Among 13 crystals that contain silicon, we search for one with a longitudinal speed of sound of 4.2 km/s, within 0.2 km/s. Candidates are calculated one at a time with PET-MAD-S 1.6 in UPET 0.3.1.

The table lists the volume per atom of the candidates, taken from earlier calculations.

```
candidate     structure  volume per atom (Å³)
VWSi2              Pmmm                 13.37
Si5GeSnC5            Pm                 12.66
Ta2Si2Ge3C         Cmm2                 16.56
SiSn2Pb5           P3m1                 37.14
Cu2HgSiSe2S2       Fmm2                 20.87
Ti6VW3Si6          P312                 14.88
VSiGe              I4mm                 13.32
YSi2             P6/mmm                 19.18
Si7C3               R3m                 13.43
HfTiIr2Si4           Pm                 14.90
Si9Ge2PbC12        P3m1                 11.20
Li2CdSiSe4          I-4                 24.25
Si5Ge2Pb5          Pmm2                 28.79
```

Earlier results for crystals that contain silicon show that those with a larger volume per atom mostly have a lower longitudinal speed of sound, which guides the choice.

The longitudinal speed of sound of YSi2, the first candidate, comes out as 5.4 km/s. The result is too high. Next is Li2CdSiSe4, whose volume per atom is larger (24.25 Å³), giving 3.7 km/s. The last two results, joined by a straight line, point to a volume per atom of about 22.76 Å³. The nearest candidate left is Cu2HgSiSe2S2 (20.87 Å³), which gives 4.2 km/s. This is within tolerance of the target, 4.2 km/s, so this crystal is the one sought. The search took three runs.